## Strain along [111] under uniaxial stress and the band gap of Mg3ZnO4 (Pm-3m)

Calculations with PBE in FLEUR MaX-R8.1 were used to find at which strain along [111] under uniaxial stress the band gap of Mg3ZnO4 (Pm-3m) came to 2.37 eV, within 0.01 eV. The structures used here had first been relaxed with PBEsol. Only -1.2, 0, +1.2 and +2.4 % were available as settings for the runs.

A first run was made at 0 %, giving 2.33 eV. The value was below the target. With only one run the direction was unknown, so a second run followed at +2.4 %, giving 2.24 eV. The straight line through the two latest points met the target at about −1.1 %. At −1.2 %, the nearest available setting, the result was 2.37 eV. That value was close enough to 2.37 eV, and the search stopped there, having taken three runs.